The question was which of 8 films that contain magnesium has a minimum direct gap of 1.40 eV, within 0.06 eV. We calculated the minimum direct gap for one candidate at a time with PBE in GPAW. The table below lists the mean nearest-neighbour distance of each candidate, taken from earlier calculations.

| candidate | crystal structure | film | mean nearest-neighbour distance (Å) |
|---|---|---|---|
| MgZnO2(11-20) | R3m | 4.9 Å | 1.90 |
| Mg3Te2S(10-10) | – | 12 Å, S at the surface | 2.61 |
| MgZn2SeS2(100) | I-4m2 | 8.0 Å | 2.35 |
| Mg2Sn(111) | antifluorite | 3.9 Å | 2.89 |
| SrMgTeSe(11-20) | R3m | 6.5 Å | 2.75 |
| MgSiAs2(110) | I-42d | 8.4 Å | 2.41 |
| Mg2Ti3O8(100) | C2/m | 9.7 Å | 1.89 |
| Mg2ZnO3(001) | Immm | 13.6 Å | 2.08 |

The choice followed earlier results for films that contain magnesium, in which a larger mean nearest-neighbour distance was mostly accompanied by a smaller minimum direct gap.

First calculated was MgSiAs2(110), with a minimum direct gap of 0.89 eV.

This was too low, so a crystal with a smaller mean nearest-neighbour distance came next: Mg2ZnO3(001), whose mean nearest-neighbour distance is 2.08 Å. It gave 1.44 eV.

It was within the tolerance, so this crystal was the one sought and the search stopped.